Which of the bismuth-doped crystals has the required maximum gap near the Fermi level

This search covers 8 bismuth-doped crystals. The goal is a maximum gap near the Fermi level of 3.039 eV within 0.100 eV, and candidates are calculated one after another using PBE in VASP 6.6.1.

From earlier calculations, the distance to the site's neighbours of each candidate is already known:

```
candidate	crystal structure	defect	mean distance to neighbours (Å)
ZnTe	zinc blende	Bi-doped, cell of 32 atoms	2.685
CdPb2SeS2	P3m1	Bi-doped, cell of 24 atoms	2.921
W2MoSeS5	–	Bi-doped, sheet, cell of 27 atoms	2.900
Zr3HfO8	Pmm2	Bi-doped, cell of 24 atoms	2.221
Be4Se3S	P-43m	Bi-doped, cell of 32 atoms	2.456
HfGeO4	P6_3mc	Bi-doped, cell of 36 atoms	2.096
TiZnO3	R-3	Bi-doped, cell of 40 atoms	2.248
Pb3TeSeS	P3m1	Bi-doped, cell of 24 atoms	3.216
```

We rely on a trend seen earlier for bismuth-doped crystals: where the distance to the site's neighbours is larger, the maximum gap near the Fermi level is mostly smaller. This helps decide which candidate comes next.

The first candidate is Bi-doped HfGeO4, and its maximum gap near the Fermi level comes out at 3.284 eV. Too high. We move to a crystal with a larger distance to the site's neighbours, namely Bi-doped Zr3HfO8 (2.221 Å), which gives 3.105 eV. This is close enough to the target, and the search among the candidates ends here after two runs.